The thickness of a film with (010) faces that brings the band gap of LiGaS2 (Pna2_1) to 2.821 eV ± 0.002 eV is sought, using optB88-vdW in CP2K. Crystal structures were relaxed beforehand with PBEsol. The available settings are limited to 3.9, 7.9, 11.8 and 15.8 Å. No other values can be run.

Starting at 3.9 Å gives 3.029 eV. The first run already used a setting at the end of the range, and its value came out too high. That leaves only the settings on one side of it, so the next run uses 11.8 Å. It gives 2.825 eV. The step moved toward the target but fell short, so 15.8 Å is next: 2.820 eV. This is close enough to 2.821 eV. The search is complete.

All runs are collected in the following table in the order of execution.

| thickness (Å) | band gap (eV) |
|---|---|
| 3.9 | 3.029 |
| 11.8 | 2.825 |
| 15.8 | 2.820 |